# Tuning the transverse strain of Lu2Si2O7 (Fd-3m) by strain along [110] under uniaxial stress

For Lu2Si2O7 (Fd-3m), the transverse strain depends on the strain along [110] under uniaxial stress. This search finds the strain along [110] under uniaxial stress that gives a transverse strain of -0.247 %, within 0.030 %. The calculations are done with r2SCAN in VASP. The available settings are limited to -1, -0.5, +0.5 and +1 %.

Run one uses -0.5 %. It yields 0.134 %. The current value is too high. It is known that a crystal that is stretched in one direction usually shrinks across it. The search therefore moves to +0.5 %, which gives -0.124 %. The linear estimate through the two latest points is +0.98 %. Rounded to an available setting, this is +1 %. The calculation there gives -0.245 %. The target of -0.247 % is reached within the tolerance. The search stops after three runs.